**Search over biaxial strain in the (001) plane for a target strain normal to the plane in Al4As2PN (Cm)**

Calculations with GFN1-xTB in tblite were run to find the biaxial strain in the (001) plane that brings the strain normal to the plane of Al4As2PN (Cm) to -1.7 %, within 0.3 %. Only the following settings are available for the runs: -3, -1.5, +1.5 and +3 %.

At -3 %, the first run gives 3.2 %. So far the value is too high. Since a crystal that is stretched in a plane usually gets thinner across it, the next setting lies on the side that corrects this, and +1.5 % gives -1.6 %. Since the result falls within the tolerance of the target, the search ends.